To find the biaxial strain in the (001) plane that brings the band gap of SrTiO3 (I4/mcm) to 3.887 eV, within a tolerance of 0.010 eV, a sequence of GLLB-SC calculations was run with GPAW 26.7.0. The crystal structures used here had previously been relaxed with PBEsol. Only the settings -1.5, -0.75, 0, +0.75 and +1.5 % are accessible to the calculations, which restricts the comparison to these points.

The first run, at 0 %, gives 4.030 eV. The result exceeds the target, but one run alone does not reveal which way to move, so a further calculation at -1.5 % follows and gives 4.173 eV. The last two results, joined by a straight line, point to a setting of about +1.50 %. The nearest one, +1.5 %, gives 3.891 eV. This value is within the tolerance of the target, so no further runs were needed, and the search was complete after three runs.